**K2ZrWO6 (P4/mmm): pressure needed for a given density**

K2ZrWO6 (P4/mmm), density. Want 5.82 g/cm³, within 0.02 g/cm³. Will scan pressure. PBE calculations in SIESTA 5.4.2. Settings are limited to 0, 3, 6, 9 and 12 GPa. Other values cannot be run.

First calculation at 0 GPa gives 5.48 g/cm³.
Value too low at this point. Pressure raises the density, so we try 6 GPa next. The run gives 5.68 g/cm³.
By a straight line through the last two points, the target lies at about 10.2 GPa. The run at 9 GPa, the closest setting available, gives 5.77 g/cm³.
From a straight line through the last two results: about 10.7 GPa. Nearest setting, 12 GPa, gives 5.86 g/cm³.
No setting meets the target. The target of 5.82 g/cm³ lies between the results for 9 GPa and 12 GPa. Neither result is within the tolerance. The closest is 12 GPa, with 5.86 g/cm³. A straight line between the two results reaches 5.82 g/cm³ at about 10.7 GPa.